At what biaxial strain in the (001) plane does NiF2 (rutile) have a minimum direct gap of 5.478 eV, within 0.009 eV? PBE+U runs in VASP 6.6.1 are used to find out. At -2.4, -1.2, 0, +1.2 and +2.4 % a run is possible, and at no other setting.

Run one: +1.2 %, giving 5.360 eV.

Too low so far. With a single point the direction is unknown, so +2.4 % is tried next, giving 5.306 eV.

From the last two runs, a linear estimate gives roughly -1.4 %. -1.2 % is the nearest setting on offer, and it yields 5.445 eV.

Drawing a straight line through the last two results puts the target at about -2.1 %. The run at -2.4 %, the nearest setting, gives 5.477 eV.

That is within the tolerance of the target, so the search ends.